A worked search: band gap across crystals of space group Cm

The task is to find which of 12 crystals of space group Cm has a band gap of 2.864 eV, within 0.100 eV. We shall calculate the band gap with optB88-vdW in VASP, taking one candidate after another. These calculations start from crystal structures that had been relaxed with another method, namely PBE. The mean atomic mass is already known for all the candidates. It is listed below.

```
candidate   mean atomic mass (u)
HfTa3Nb2N6                    83
AlW3Mo2N6                     71
KScZn2F8                      31
CdPb3TeSe3                   137
WMoN2                         77
KScHg2F8                      53
AlWN2                         60
Y2TaSbO8                      51
Ge4SeS3                       58
KScCd2F8                      38
SiGe                          50
Zr4HfTiN6                     56
```

In earlier results for crystals of space group Cm, the mean atomic mass and the band gap mostly move in opposite directions, with a higher mean atomic mass going with a smaller band gap. This tells us which candidate to pick.

1. Our first calculation is for SiGe, and it gives 0.595 eV.
2. Since the value is too low, we look for a lower mean atomic mass. KScZn2F8 has 31 u, and its result is 4.163 eV.
3. A linear estimate from the last two results suggests a mean atomic mass of about 38 u. Among those left, KScCd2F8 is nearest at 38 u. Its result is 3.598 eV.

Here the search finishes, and it has not turned up the crystal we wanted. Based on our results and on the rule used to choose candidates, a mean atomic mass between 38 u and 50 u would be expected, but none of the candidates still untried has one. Of everything we computed, KScCd2F8's value of 3.598 eV was the closest.